The question is at which thickness of a hydrogen-capped film with (10-10) faces the ionisation energy of SiGe3 (P6_3mc) comes to 5.302 eV, within 0.030 eV. It is settled by HSE06@PBE calculations run in GPAW 26.7.0. Before these runs, all structures were relaxed using PBE. The settings open to us are limited to 3.5, 7, 10.4 and 13.9 Å.

A first calculation at 13.9 Å yields 4.698 eV. Since the first run was at the end of the range and already came out too low, the search can move in one direction only. 7 Å gives 4.945 eV.

Not far enough yet. The next run, further along at 3.5 Å, gives 5.318 eV. Close enough to 5.302 eV, and the search stops here.